Volume per atom of AlTl3 (P-6m2) as a function of pressure

Problem: at which pressure does the volume per atom of AlTl3 (P-6m2) reach 27.87 Å³, within 0.08 Å³? Calculations with PBE in SIESTA answer this. Only the following settings are available for calculation: 0, 0.5, 1 and 2 GPa.

At 0 GPa, the first run yields 28.79 Å³. The value so far is too high. Since pressure lowers the volume per atom, the next run uses 0.5 GPa. It gives 28.31 Å³. A line through the last two points meets the target at about 0.96 GPa. The run at 1 GPa, the nearest setting, yields 27.87 Å³. This meets the target 27.87 Å³ within the tolerance. The search ends, having taken three runs.